# Lattice parameter c of RbHf2GaO6 (P4/mmm) as a function of pressure

The aim is to find the pressure at which the lattice parameter c of RbHf2GaO6 (P4/mmm) equals 4.0204 Å to within 0.0040 Å. Calculations were performed with PBEsol in Quantum ESPRESSO 7.5. The computed settings are restricted to 0, 2.5, 5, 7.5 and 10 GPa.

The initial calculation at 0 GPa yields 4.0382 Å.

Because pressure usually shortens the lattice parameters and the present value is too high, setting 2.5 GPa was taken next. It gave 4.0183 Å.

The result agrees with the target of 4.0204 Å within the tolerance, so no further runs were made.